**Determination of the strain along [001] under uniaxial stress at which ZnCu2GeTe4 (I-4) attains a given volume per atom**

The volume per atom of ZnCu2GeTe4 (I-4) is to be brought to 26.82 Å³, with a tolerance of 0.01 Å³, by varying the strain along [001] under uniaxial stress. All values are obtained from PET-OMAD-S calculations in UPET. Calculations can be carried out at the following settings only: 0, +0.5, +1 and +1.5 %.

At +0.5 %, the calculation yields 26.79 Å³. It is known that stretching a crystal usually gives it more volume. With the current value too low, the setting is therefore moved to +1.5 %, and 26.85 Å³ is obtained. From a linear estimate based on the last two results, the target should be reached near +1.00 %. The run is therefore made at +1 %, the closest setting available, and 26.82 Å³ is obtained. The required value, 26.82 Å³, is reproduced within the tolerance, and the search is concluded.

All runs described above are listed below in the order in which they were carried out.

| strain (%) | volume per atom (Å³) |
|---|---|
| 0.5 | 26.79 |
| 1.5 | 26.85 |
| 1 | 26.82 |